### Finding the pressure that gives Mg (hcp) a target lattice parameter c

The goal is the pressure that brings the lattice parameter c of Mg (hcp) to 5.01 Å, within 0.01 Å. We calculate with PBE in SIESTA. Runs exist only at the following settings: 0, 2, 4 and 8 GPa.

The search begins at 0 GPa, which gives 5.15 Å. The current value is too high, and pressure usually shortens the lattice parameters. The search therefore continues with 2 GPa, where it finds 5.07 Å. A straight line through the two latest runs hits the target at roughly 3.5 GPa. At 4 GPa, the nearest available setting, the result is 5.02 Å. That matches the target of 5.01 Å within the tolerance, and the search ends after three runs.

The table below gives each run in the sequence in which it took place.

| pressure (GPa) | c (Å) |
|---|---|
| 0 | 5.15 |
| 2 | 5.07 |
| 4 | 5.02 |